Find the pressure at which CuBiSeO (P4/nmm) has a minimum optical phonon frequency of 69.35 cm⁻¹, within 0.50 cm⁻¹. The runs use PBEsol in VASP. We may compute the crystal at 0, 2.5, 5, 7.5 and 10 GPa and at no other setting.

The first run, at 0 GPa, gives 52.86 cm⁻¹. Too low already at the end setting: this leaves only the settings on one side. Trying 2.5 GPa next gives 59.90 cm⁻¹. Drawing a straight line through the last two points puts the target near 5.9 GPa. We run the nearest setting, 5 GPa, and get 65.92 cm⁻¹. By a straight line through the last two runs, the target lies at about 6.4 GPa. Running 7.5 GPa, the closest available, yields 69.06 cm⁻¹. This lies within the tolerance, so the search ends after four runs.